### Finding the biaxial strain in the (0001) plane that gives BAs (wurtzite) a target mean nearest-neighbour distance

Calculations with PBE in VASP 6.6.1 are used to find out at which biaxial strain in the (0001) plane the mean nearest-neighbour distance of BAs (wurtzite) equals 2.0799 Å, to within 0.0030 Å. Only the settings -2, -1, 0, +1 and +2 % can be computed.

Starting at -2 %, the calculation returns 2.0482 Å.

So far the value is too low. It is known that stretching a crystal usually moves its atoms apart, and this points to 0 % as the next setting. The run there returns 2.0799 Å. The search is complete after two runs, because this value is within the tolerance.